Here we search for the biaxial strain in the (110) plane that gives Bi2SeO2 (I4/mmm) a mean nearest-neighbour distance of 2.519 Å, within 0.001 Å, using PET-OMAD-S in UPET. The choice is limited to 0, +1.2, +2.4 and +3.6 %, the only settings at which runs can be made.

At +2.4 %, the first result is 2.513 Å. So far the result is too low. We know that stretching a crystal usually moves its atoms apart, so we move to +3.6 % and get 2.519 Å. That is close enough to the target of 2.519 Å, and we are done after two runs.